The question was what biaxial strain in the (001) plane brings the volume per atom of Ga4As3P (Cm) to 21.31 Å³, give or take 0.04 Å³. I searched for the answer with PET-MAD-S 1.6 in UPET. Of all the settings, only -3, -2, -1 and 0 % are open to me for runs.

Starting at 0 %, I got a value of 22.17 Å³. The last result was too high, and since stretching a crystal usually gives it more volume, −2 % was the sensible next setting. That run gave 21.58 Å³.

From a linear estimate based on the last two results, the target should lie near −2.9 %. I ran the closest available setting, −3 %, and got 21.29 Å³. Close enough to the target, so I stopped here.

For reference, this table lists every run from above in the order it was made.

```
strain (%)  volume per atom (Å³)
0                          22.17
−2                         21.58
−3                         21.29
```